Volume per atom of TiNbSi2Ge2 (C2) as a function of biaxial strain in the (100) plane

For TiNbSi2Ge2 (C2), the volume per atom is to be brought to 15.582 Å³ within 0.040 Å³ by choosing the biaxial strain in the (100) plane. Runs use PBE in VASP. No setting other than -1.6, -0.8, 0, +0.8 and +1.6 % can be run.

The first run, at 0 %, gives 15.371 Å³. +1.6 % is tried next because the value so far is too low and stretching a crystal usually gives it more volume. The result is 15.760 Å³. Drawing a straight line through the last two results puts the target near +0.87 %. At +0.8 %, the nearest available, the value is 15.564 Å³. This lies close enough to the target of 15.582 Å³, and the search stops after three runs.